The target here is an in-plane stress of -2.78 GPa for TaNbCN (P3m1), accepted within 0.60 GPa. Runs at different values of the biaxial strain in the (11-20) plane are calculated with PET-OMat-S in UPET until one meets it. Runs are available only at the following settings: -2.4, -1.2, +1.2 and +2.4 %.

The first run, at +1.2 %, gives 2.90 GPa.

So far the value is too high. It is known that more stretching needs more tensile stress, and this points to -1.2 % as the next setting. The run there returns -2.91 GPa.

That is close enough to the target of -2.78 GPa, and the search stops after two runs.

Interpolating the results gives about -1.15 % as the setting where exactly -2.78 GPa would be reached.